To find the biaxial strain in its plane at which Sn4SeS3 (single layer) had a band gap of 1.432 eV, within 0.020 eV, a series of GLLB-SC calculations was run in GPAW. The crystal structures had been relaxed with PBEsol before these calculations were made. Runs could be performed only at 0, +0.75, +1.5 and +2.25 %.

At +1.5 %, the first run gave 1.707 eV. The value was too high. Since one run alone did not show which way to go, a second run followed at +2.25 %, giving 1.835 eV. A linear estimate from the last two runs put the target at about -0.11 %, so the next run was made at the nearest available setting, 0 %. It gave 1.431 eV. This met the target within the tolerance, which concluded the search.

The runs were recorded as follows, listed in the order of execution.

```
strain (%)  band gap (eV)
1.5                 1.707
2.25                1.835
0                   1.431
```